The question for this part of the work was which of 11 hafnium-doped crystals that contain carbon reaches a change in volume per atom of 0.6 %, within 0.1 %. We answered it with PBEsol calculations in VASP, one candidate after another. As a starting point, the distance to the site's neighbours of each candidate, obtained in earlier calculations, is given in the table below.

<table>
<tr><th>candidate</th><th>crystal structure</th><th>defect</th><th>mean distance to neighbours (Å)</th></tr>
<tr><td>TiVCN</td><td>R3m</td><td>Hf-doped, cell of 28 atoms</td><td>2.168</td></tr>
<tr><td>TiTaC2</td><td>P4/mmm</td><td>Hf-doped, cell of 32 atoms</td><td>2.241</td></tr>
<tr><td>TaNbC2</td><td>P4/mmm</td><td>Hf-doped, cell of 32 atoms</td><td>2.240</td></tr>
<tr><td>Zr3TaC4</td><td>Pm-3m</td><td>Hf-doped, cell of 32 atoms</td><td>2.288</td></tr>
<tr><td>Zr2CN</td><td>P4/mmm</td><td>Hf-doped, cell of 32 atoms</td><td>2.281</td></tr>
<tr><td>TiWC</td><td>P3m1</td><td>Hf-doped, cell of 27 atoms</td><td>2.179</td></tr>
<tr><td>TiNbAlC</td><td>P-3m1</td><td>Hf-doped, cell of 32 atoms</td><td>2.197</td></tr>
<tr><td>ZrWCO</td><td>R3m</td><td>Hf-doped, cell of 28 atoms</td><td>2.197</td></tr>
<tr><td>TaNb3C4</td><td>P-6m2</td><td>Hf-doped, cell of 32 atoms</td><td>2.202</td></tr>
<tr><td>TiTaNb2C2</td><td>P3m1</td><td>Hf-doped, cell of 24 atoms</td><td>2.238</td></tr>
<tr><td>ZrTa4C5</td><td>R-3m</td><td>Hf-doped, cell of 40 atoms</td><td>2.286</td></tr>
</table>

Earlier results for hafnium-doped crystals that contain carbon show that those with a larger distance to the site's neighbours mostly have a smaller change in volume per atom, and this was used to guide the choice of candidates. Our starting point was Hf-doped TiVCN, for which the calculation gave 2.0 %. Since the value lay above the target, the next candidate was Hf-doped TaNbC2, which has a larger distance to the site's neighbours of 2.240 Å, and its calculation returned 0.6 %. The search therefore stopped with this crystal as the one being looked for.